# Finding the share of Bi replaced by Sb that gives LiInBi8Te14 (P2/m) a chosen volume per atom

At which share of Bi replaced by Sb does the volume per atom of LiInBi8Te14 (P2/m) come to 31.345 Å³, within 0.070 Å³? Calculations with LDA in SIESTA answer this. Runs are available only at the following settings: 0, 12.5, 50 and 87.5 %.

The first run, at 87.5 %, gives 30.189 Å³. Since the first value, taken at one end of the available settings, was too low, the remaining candidates all lie on a single side. Next comes 50 %, and it gives 30.806 Å³. The last two runs, joined by a straight line, give an estimate of about 17 %. The next run therefore goes to 12.5 %, the nearest available setting, giving 31.348 Å³. This is close enough to 31.345 Å³, so no further runs are needed.